### A crystal with a given effective hole mass among crystals that contain calcium

Target: an effective hole mass of 0.61 mₑ, within 0.07 mₑ. Candidates: 11 crystals that contain calcium. Each is calculated with PBEsol in Quantum ESPRESSO 7.5, one at a time.

The minimum direct gap of each candidate is known from earlier calculations:

```
candidate,structure,minimum direct gap (eV)
K2CaC2O6,R-3m,4.4
Ca3SeS2,P-3m1,2.7
CaZn2O3,I4/mmm,1.9
Ca2PI,R-3m,1.8
RbCaBr3,cubic perovskite,4.3
CaTa2O6,P-31m,4.2
CaLiGaP2,I-4m2,0.7
Ca2MgZnI2N2,Cmm2,0.6
CsCaH3,cubic perovskite,2.9
Sr2Ca2As2O,Cmm2,1.2
CaHfN2,P4/nmm,1.8
```

Earlier results for crystals that contain calcium show that those with a larger minimum direct gap mostly have a larger effective hole mass. This guides the choice.

1. The first candidate is CaLiGaP2. Its effective hole mass comes out at 0.38 mₑ.
2. To bring the value up, a crystal with a larger minimum direct gap is chosen. This is Sr2Ca2As2O (1.2 eV), which gives 0.34 mₑ.
3. For Sr2Ca2As2O, the value moved the wrong way. The minimum direct gap is therefore not the only factor. The search goes on. To bring the value up, a crystal with a larger minimum direct gap is chosen. This is Ca2PI (1.8 eV), which gives 0.64 mₑ.

This meets the target of 0.61 mₑ. The search ends here.